Question: which pressure gives MgS (rock salt) a shortest interatomic distance of 2.594 Å, to within 0.003 Å? Runs with the unnamed plane-wave code at the r2SCAN level settle it. The possible settings are -2, -1, 0, 0.7, 1.5, 3, 7.5 and 10 GPa, and no others.

The first run, at −2 GPa, gives 2.625 Å. 1.5 GPa is run next, because the value is too high and pressure usually brings the atoms closer together. It gives 2.586 Å.

A linear estimate from the last two runs puts the target at about 0.78 GPa, so we run the closest setting, 0.7 GPa, and get 2.594 Å. That is within tolerance, so no further run is needed. The search took three runs.